Using MACE-MPA-0 in MACE, we determine the biaxial strain in the (010) plane at which Mn4AlGaB4 (Cmmm) attains a volume per atom of 9.25 Å³, to within 0.01 Å³. We compute this quantity only at -1, 0, +1 and +2 %.

The search begins at 0 %, which yields 9.15 Å³.
Because stretching a crystal usually gives it more volume and the present value is too low, we choose +1 % as the next setting. It gives 9.25 Å³.
This result lies within the tolerance, and the search ends.